We have 11 crystals that contain fluorine. We want one with a maximum atomic spin moment of 1.03 μB, give or take 0.08 μB. Each candidate is calculated separately with r2SCAN in VASP. All structures had already been relaxed with PBE. The values here were calculated on those structures.

Here is the density of states near the Fermi level of each candidate. We know these from earlier calculations.

```
candidate  structure  DOS within 0.2 eV of the Fermi level (states/eV per atom)
Cr2HF          P-4m2                                                       0.87
LiRhF6           R-3                                                       0.77
ZrCrF6         Fm-3m                                                       0.53
Rb2CrHgF6      Fm-3m                                                       0.90
Cs2TlNiF6      Fm-3m                                                       0.22
V3C2F          P-4m2                                                       0.56
LiIrF6           R-3                                                       0.83
Na2VF6         P-31m                                                       0.61
ZrCoF6         Fm-3m                                                       0.91
Na2VF6         P-3m1                                                       0.58
CuSnF6           R-3                                                       0.50
```

For crystals that contain fluorine, a higher density of states near the Fermi level mostly goes with a larger maximum atomic spin moment. That is what earlier results show. So it guides which candidate we pick.

We calculate LiRhF6 first and get 1.24 μB. The result is too high, so the next density of states near the Fermi level should be lower. Na2VF6 (P-3m1) has 0.58 states/eV per atom. It gives 0.99 μB. That is close enough to the target. This crystal is the one, and it took two runs to find.